Which of the crystals that contain molybdenum has the wanted maximum zone-centre phonon frequency without LO shift

Which of 13 crystals that contain molybdenum has a maximum zone-centre phonon frequency without LO shift of 348 cm⁻¹, within 20 cm⁻¹? We calculate the maximum zone-centre phonon frequency without LO shift for one candidate at a time, using r2SCAN in VASP 6.6.1. Earlier calculations give the volume per atom of each candidate. The table below lists these values.

```
candidate         volume per atom (Å³)
TaMo (CsCl type)                  16.7
Sr2MoO4 (I4/mmm)                  14.1
MoSiC2 (P3m1)                     11.6
WMo3N4 (P-6m2)                    10.2
AlMo3 (Fm-3m)                     15.3
MoP2 (Cmc2_1)                     14.8
RuMo (WC type)                    14.6
MoSi2 (Cmcm)                      13.6
V2RuMo (Heusler)                  13.8
WMo (CsCl type)                   15.7
W2Mo (Fmmm)                       15.9
Pt2Mo (I4/mmm)                    15.5
NiMo (Pmma)                       12.9
```

A trend from earlier results guides the choice. Among crystals that contain molybdenum, those whose volume per atom is larger mostly have a maximum zone-centre phonon frequency without LO shift that is lower.

We start the search with MoP2 and obtain 536 cm⁻¹.

That is too high, so next we pick a crystal with a larger volume per atom: TaMo, at 16.7 Å³. It gives 227 cm⁻¹.

Following the straight line through the last two results leads to a volume per atom near 16.0 Å³. The best match left is W2Mo, at 15.9 Å³. Its value is 231 cm⁻¹.

We are below the target, so the next crystal should have a smaller volume per atom. AlMo3 fits, with 15.3 Å³, and gives 331 cm⁻¹.

This crystal meets the target of 348 cm⁻¹. The search took four runs.